Share of Se replaced by Te required for a target mean nearest-neighbour distance in SiSnSe2S2 (single layer)

A target mean nearest-neighbour distance of 2.465 Å, with a tolerance of 0.003 Å, is set for SiSnSe2S2 (single layer). The required share of Se replaced by Te is located by calculations with PBE in GPAW. Runs are possible only at the following settings: 0, 25, 50, 75 and 100 %.

The initial calculation is performed at 100 % and yields 2.515 Å. The first run was made at one end of the available settings, and its value was too high. Only settings on one side remain, so 75 % was run next. It gave 2.501 Å. By linear estimate, the target should be reached at about 11 %. The next run is therefore made at 0 %, which gives 2.453 Å. The last two runs, joined by a straight line, point to about 19 %. The nearest setting that can be used is 25 %, where 2.465 Å is found. The tolerance is met, and the search is concluded after four runs.